Target: a surface energy of 1.361 J/m² within 0.100 J/m², among 14 films with (110) faces. Each candidate was calculated individually with LDA using VASP 6.6.1. The candidates and their mean nearest-neighbour distances, as obtained in earlier calculations, are as follows.

| candidate | crystal structure | film | mean nearest-neighbour distance (Å) |
|---|---|---|---|
| GaN(110) | zinc blende | 9.5 Å | 1.887 |
| Cu(110) | fcc | 7.5 Å | 2.427 |
| MnZn2Ni(110) | P4/mmm | 3.7 Å | 2.422 |
| BP(110) | zinc blende | 9.5 Å | 1.914 |
| ZrN(110) | rock salt | 8.0 Å | 2.166 |
| InSb(110) | zinc blende | 9.1 Å | 2.788 |
| LuYN2(110) | P4/mmm | 7.1 Å | 2.298 |
| Mg3ZnS4(110) | P4/mmm | 10.2 Å | 2.472 |
| GaCuSe2(110) | I-42d | 3.9 Å | 2.320 |
| CeTe(110) | CsCl type | 8.0 Å | 3.192 |
| AgInTe2(110) | I-42d | 6.7 Å | 2.704 |
| Fe2CoNi(110) | P4/mmm | 3.4 Å | 2.368 |
| Si2Sn(110) | I4_1/amd | 5.2 Å | 2.436 |
| TaNbC2(110) | P4/mmm | 4.4 Å | 2.119 |

Among films with (110) faces, a larger mean nearest-neighbour distance has mostly gone with a lower surface energy in earlier results, and the selection was made accordingly.

The search starts with GaN(110), which gives 2.177 J/m². This is above the target, so a crystal with a larger mean nearest-neighbour distance was chosen next: ZrN(110), whose mean nearest-neighbour distance is 2.166 Å. It gives 3.138 J/m². The result for ZrN(110) moved away from the target, contrary to the rule of thumb, so the mean nearest-neighbour distance alone does not determine the outcome. The search was continued. To lower the result, a candidate with a larger mean nearest-neighbour distance was selected: InSb(110), with 2.788 Å. It gives 0.516 J/m². Since the value falls short of the target, Mg3ZnS4(110) was taken next because of its smaller mean nearest-neighbour distance of 2.472 Å. The result is 0.518 J/m². To raise the result, a candidate with a smaller mean nearest-neighbour distance was selected: LuYN2(110), with 2.298 Å. It gives 1.328 J/m². With this result within the tolerance, the search is complete. It required five runs.